This section determines the pressure required for Sr4CdHgGe2 (R-3m) to reach a volume per atom of 28.5 Å³ within 0.1 Å³. All runs were performed in UPET 0.3.1 at the PET-MAD-S 1.6 level. Calculations are available only at 0, 1, 2 and 4 GPa.

The first run, at 1 GPa, gave 29.3 Å³.

It is known that pressure lowers the volume per atom. Because the current value is too high, 2 GPa was chosen next, and it yielded 28.5 Å³.

The required value of 28.5 Å³ is reproduced within the tolerance. No further settings were tried.